### Tuning the volume per atom of ZrWC2 (P-6m2) by biaxial strain in the (0001) plane

We seek the biaxial strain in the (0001) plane for which the volume per atom of ZrWC2 (P-6m2) equals 12.46 Å³ within 0.03 Å³. The calculations are done with SevenNet-l3i5 using SevenNet 0.13.0. Calculations could be carried out at -1.2, 0, +1.2 and +2.4 % and at no other settings.

The first run, at 0 %, gives 12.09 Å³.
The value obtained so far is too low. Since stretching a crystal usually gives it more volume, the search moves to +2.4 %. This run gives 12.46 Å³.
The target is reached at +2.4 %, with 12.46 Å³. In total, two runs were made.